This entry records a search for the share of Pb replaced by Sn at which PbO2 (rutile) attains a lattice parameter c of 3.4320 Å to within 0.0100 Å, using PBE+D3 in CP2K 2026.2. For this question the available runs cover 0, 25, 75 and 100 % only.

A first calculation at 100 % returns 3.2789 Å.

The opening run sat at the end of the available range and fell short of the target. Only one direction is left to try, so 75 % follows, with a result of 3.3301 Å.

By a linear estimate from the last two runs, the target should lie near 25 %. Using the closest available setting, 25 %, gives 3.4323 Å.

With this the result falls inside the tolerance, so no further runs are needed.